### Finding a target maximum zone-centre phonon frequency without LO shift among crystals that contain indium

This section records a search among 11 crystals that contain indium for one with a maximum zone-centre phonon frequency without LO shift of 540.8 cm⁻¹, within 20.0 cm⁻¹. Each candidate was calculated in turn with PET-OMat-S in UPET.

Earlier calculations give the bulk modulus of all candidates, as listed below.

```json
[
  {"candidate": "MnCrInCu (P4mm)", "bulk modulus (GPa)": 86.43},
  {"candidate": "Al3GaInP5 (R3m)", "bulk modulus (GPa)": 75.55},
  {"candidate": "Li2GaInO4 (C2/m)", "bulk modulus (GPa)": 101.26},
  {"candidate": "Sc4AlInN6 (C2/m)", "bulk modulus (GPa)": 192.24},
  {"candidate": "YSc4InN6 (P4mm)", "bulk modulus (GPa)": 170.87},
  {"candidate": "AlIn2P2N (P3m1)", "bulk modulus (GPa)": 77.18},
  {"candidate": "In3BP4 (P-43m)", "bulk modulus (GPa)": 73.80},
  {"candidate": "In2Ag3Sn2 (C2/m)", "bulk modulus (GPa)": 47.47},
  {"candidate": "InCu4Bi (F-43m)", "bulk modulus (GPa)": 90.15},
  {"candidate": "Sc2AlInN4 (R-3m)", "bulk modulus (GPa)": 195.05},
  {"candidate": "In5Sb2As2P (Cm)", "bulk modulus (GPa)": 44.05}
]
```

Among crystals that contain indium, earlier results show that those with a higher bulk modulus mostly have a higher maximum zone-centre phonon frequency without LO shift. I used this to guide the choice. I started with Sc4AlInN6, which gives 659.6 cm⁻¹. That is too high, so I turned next to a crystal with a lower bulk modulus: YSc4InN6, whose bulk modulus is 170.87 GPa. It gives 626.8 cm⁻¹. The linear estimate from the last two results is a bulk modulus of about 114.84 GPa. Among the remaining crystals, Li2GaInO4 with 101.26 GPa is nearest, and its result is 538.5 cm⁻¹. This crystal meets the target of 540.8 cm⁻¹, and I ended the search here.